### Crystals of space group I4/mmm: selection by formation energy

To identify which of 15 crystals of space group I4/mmm had a formation energy of -2.160 eV/atom within 0.100 eV/atom, the candidates were calculated individually with PBE+U in VASP.

Values of the mean atomic mass, already known for every candidate, are given in the table below.

| candidate | mean atomic mass (u) |
|---|---|
| Ba2MnIn2O6 | 59.57 |
| KNa2VF6 | 25.00 |
| BaSr2Cr2O6 | 46.60 |
| GdAl4Ga4Cu4 | 61.40 |
| Ca5Cr2BiO10 | 37.41 |
| Sr2MnTl2O6 | 66.81 |
| Na2Y2V3O10 | 31.57 |
| Rb2EuNb2O7 | 51.73 |
| Gd2Ga9Ru5 | 90.46 |
| Sr2CoAu2O6 | 65.83 |
| Sr5Cr2BiO10 | 50.61 |
| CsK2Mn2F7 | 37.83 |
| Sr2FeBiO6 | 53.61 |
| K2LiMnF6 | 25.41 |
| Mn2Pb3O7 | 70.29 |

The choice of candidates was guided by earlier results for crystals of space group I4/mmm, in which the formation energy was mostly higher where the mean atomic mass was higher.

Starting with Ca5Cr2BiO10, the calculation gave -2.708 eV/atom. Being too low, the result led to the choice of Sr5Cr2BiO10, a crystal with a higher mean atomic mass of 50.61 u, which yielded -2.673 eV/atom. To raise the result, a candidate with a higher mean atomic mass was selected, namely GdAl4Ga4Cu4 (61.40 u). It gave -0.270 eV/atom. A straight line through the last two results put the target at a mean atomic mass of about 52.91 u. Of the candidates left, Sr2FeBiO6 came nearest, at 53.61 u, and it gave -2.232 eV/atom. With this result the search was complete, as the crystal met the target.